**Candidates from crystals that contain phosphorus with a required band gap**

Among 13 crystals that contain phosphorus, one with a band gap of 2.67 eV (tolerance 0.10 eV) is sought. Candidates are calculated one after the other with WC in ABINIT 10.8.3. Structural relaxation had been done separately, with PBE, prior to the calculations reported here. The mean atomic mass of each candidate is already known and is listed in the following table.

\begin{tabular}{lrr}
\hline
candidate & structure & mean atomic mass (u) \\
\hline
LiPSe2 & Cc & 48.96 \\
Li3PSe2S2 & Fmm2 & 34.23 \\
Al4In2Sb4AsP & P3m1 & 77.54 \\
Li3PSe4 & I-42m & 45.96 \\
Ba3ZnP2S & P4/mmm & 81.63 \\
GaP & zinc blende & 50.35 \\
Ga3InSb3P & R3m & 90.03 \\
Al4P3N & R3m & 26.86 \\
TaNb3P4 & P1 & 72.95 \\
Nb2AsP & Cm & 72.93 \\
ScPO4 & I4\_1/amd & 23.32 \\
Li3PS4 & I-42m & 22.50 \\
Al4B2Sb4AsP & P3m1 & 60.21 \\
\hline
\end{tabular}

Among crystals that contain phosphorus, a higher mean atomic mass has mostly gone together with a smaller band gap in earlier results. The search uses this as a guide. We start with TaNb3P4, which gives 0.00 eV. To bring the value up, we go to a lower mean atomic mass. The candidate Al4P3N, at 26.86 u, gives 0.34 eV. That is below the target, so we choose Li3PS4, whose mean atomic mass of 22.50 u is lower. It gives 2.72 eV. This crystal is the one sought, and the search ends with three runs in total.